The question is which of 10 crystals that contain chlorine reaches an effective hole mass of 0.95 mₑ within 0.10 mₑ. Each candidate gets its own PBE calculation in CP2K. I used structures relaxed with rev-vdW-DF2 as input for these calculations.

Below is the band gap of each candidate, taken from earlier calculations.

```
candidate,structure,band gap (eV)
AgSbNCl,R3m,0.4
LaAgNCl,R3m,1.6
TiCdCl6,R-3m,1.8
Ga2PCl,P-6m2,0.8
HfCdCl6,R-3m,3.8
Al2PCl,P-6m2,0.8
Co2I3Cl3,Amm2,0.6
In2PCl,P-6m2,0.6
Ni2BrCl3,C2/m,0.9
Cr2I3Cl3,Amm2,0.9
```

Earlier results for crystals that contain chlorine show that those with a larger band gap mostly have a larger effective hole mass. I use this to guide the choice.

I start with Al2PCl, which gives 0.80 mₑ. Too low, so I move to a larger band gap and pick Ni2BrCl3 (0.9 eV). The result is 1.02 mₑ. This is the crystal I was looking for.